**Search over pressure for a chosen Fermi velocity of SnTe (CsCl type)**

This section looks for the pressure that gives SnTe (CsCl type) a Fermi velocity of 9.99 ×10⁵ m/s, within 0.20 ×10⁵ m/s. All runs use HSE06 in VASP. Calculations are available only at 0, 2, 4 and 8 GPa.

The starting point is 0 GPa. There the value is 8.52 ×10⁵ m/s. A value that is too low came from the first run. That run used a setting at the end of the range. The remaining candidates all lie on one side. 2 GPa comes next. The result is 9.16 ×10⁵ m/s. The last two runs define a straight line. It meets the target at about 4.6 GPa. The next run is at 4 GPa, the nearest available setting, and gives 9.65 ×10⁵ m/s. Further in the same direction lies 8 GPa. The run there gives 10.49 ×10⁵ m/s. No setting meets the tolerance. The target of 9.99 ×10⁵ m/s falls between the results for 4 GPa and 8 GPa. These two settings are neighbours. 4 GPa comes closest, at 9.65 ×10⁵ m/s. Linear interpolation puts the target at about 5.6 GPa.

The following table repeats the runs from the text. Their order matches the order in which they were made.

\begin{tabular}{lr}
\hline
pressure (GPa) & mean Fermi velocity (×10⁵ m/s) \\
\hline
0 & 8.52 \\
2 & 9.16 \\
4 & 9.65 \\
8 & 10.49 \\
\hline
\end{tabular}